Which of 10 crystals with the cubic perovskite structure has a minimum direct gap of 2.42 eV, within 0.09 eV? To answer this, we calculated the minimum direct gap of the candidates one at a time, with PBE in FLEUR MaX-R8.1. The structures used here were relaxed beforehand with r2SCAN. The following table lists the candidates together with their mean atomic mass, known in advance.

```
candidate  mean atomic mass (u)
CsSnI3                    126.5
BaSnO3                     60.8
YAlO3                      32.8
CaSnO3                     41.4
SrTiO3                     36.7
SrSnO3                     50.9
BaZrO3                     55.3
CaZrO3                     35.9
CaHfO3                     53.3
AlBiO3                     56.8
```

Among crystals with the cubic perovskite structure, a higher mean atomic mass has generally gone together with a smaller minimum direct gap in earlier results, so the search was steered accordingly.

Our starting point was YAlO3, for which the calculation gave 3.48 eV. That was higher than wanted, so the search continued with BaSnO3, which has a higher mean atomic mass at 60.8 u. Its result was 1.35 eV. A linear estimate from the latest two points places the target at a mean atomic mass of about 46.7 u, and SrSnO3, whose mean atomic mass of 50.9 u is closest among those left, gave 2.29 eV. The result was too low. We therefore chose a candidate with a lower mean atomic mass, CaSnO3 with 41.4 u, and obtained 2.85 eV. No crystal matching the target of 2.42 eV was found. According to the rule that steered the search and the values computed so far, the wanted crystal would have a mean atomic mass somewhere between 41.4 u and 50.9 u, and the untried candidates all lie outside this window. The result closest to it was SrSnO3's, at 2.29 eV, after four runs in all.